A search among crystals of space group Amm2 that contain nitrogen for a prescribed mean nearest-neighbour distance

Which of 12 crystals of space group Amm2 that contain nitrogen has a mean nearest-neighbour distance of 2.10 Å, to within 0.03 Å? To answer this, candidates are calculated one after another with PET-OMat-S in UPET 0.3.1. The mean atomic mass of each candidate is already known and is listed below.

```
candidate    mean atomic mass (u)
TaW2N3                      98.44
B4AsP2N                     24.26
Li4P3C2N                    15.87
Sr4In2PN                    78.14
TaNbVCN2                    60.80
ZrTi3N2                     43.81
In4As3N                     87.26
Ta2SN                      101.99
Ga3InN4                     47.50
Hf3VCN3                     80.06
Li4SiPCN3                   14.09
Zr3Hf3Al2N2                 89.11
```

For crystals of space group Amm2 that contain nitrogen, earlier results indicate that the mean nearest-neighbour distance is mostly larger where the mean atomic mass is higher. This trend is used to choose the next candidate. The search begins with Ta2SN, which gives 2.18 Å. The value is above the target. A lower mean atomic mass is therefore sought, and Zr3Hf3Al2N2 (89.11 u) is calculated next, giving 2.38 Å. The value obtained for Zr3Hf3Al2N2 runs counter to the rule of thumb and lies further from the target. Other influences besides the mean atomic mass are thus at work, and the search goes on. As the result exceeds the target, the next candidate should have a lower mean atomic mass. TaNbVCN2, at 60.80 u, is chosen and yields 2.09 Å. This result matches the target within the tolerance, so the crystal is the one being looked for. The search required three runs.